Using GPAW and r2SCAN, a series of runs was performed on Ga2SeS (P6_3mc) to locate the biaxial strain in the (0001) plane at which its band gap equals 1.341 eV within 0.020 eV. All calculations start from structures relaxed with PBE+D3(BJ). Results can be obtained at -0.75, 0, +0.75 and +1.5 %, but not at intermediate or further settings.

Starting at 0 %, the calculation returns 1.571 eV. This is above the target. Since a single run does not show which direction to take, a second run is made at +0.75 %, giving 1.506 eV.

Continuing beyond the last setting to +1.5 % gives 1.333 eV, as the previous step had not gone far enough. The tolerance is satisfied with this run, which concludes the search after three runs.